Picking a crystal with a given maximum zone-centre phonon frequency without LO shift from crystals of four elements

The question here is which of 9 crystals of four elements has a maximum zone-centre phonon frequency without LO shift of 699 cm⁻¹, within 20 cm⁻¹. We calculate the maximum zone-centre phonon frequency without LO shift for one candidate at a time with MACE-MPA-0 in MACE 0.3.16.

We already have the mean atomic mass for each candidate, so we list it here:

| candidate | mean atomic mass (u) |
|---|---|
| GaInAu2O4 (C2/m) | 80.3 |
| PtIr2RuSi4 (Pm) | 99.1 |
| Na2CdSe2O6 (R-3m) | 37.5 |
| ZnCoPt2O4 (P2/m) | 72.3 |
| NbFeCoSi (F-43m) | 58.9 |
| Al2GaIn2As5 (Cm) | 72.8 |
| MgHfIn2O6 (P-3m1) | 52.8 |
| SrAl2SnO6 (P4/mmm) | 35.6 |
| Hf3Mo3CN5 (P3m1) | 75.4 |

In earlier results for crystals of four elements, the crystals with a lower maximum zone-centre phonon frequency without LO shift were mostly the ones with a higher mean atomic mass, so we use the mean atomic mass to guide the search. Starting with PtIr2RuSi4, we get 410 cm⁻¹. Since that falls short, we go for a lower mean atomic mass. NbFeCoSi, with a mean atomic mass of 58.9 u, gives 303 cm⁻¹. For NbFeCoSi, the value went the wrong way despite the rule of thumb. Clearly the mean atomic mass does not tell the whole story, but we keep going. To bring the value up, we choose a crystal with a lower mean atomic mass, namely SrAl2SnO6 (35.6 u). The result is 709 cm⁻¹. The result falls inside the tolerance, so this crystal is the one we were after.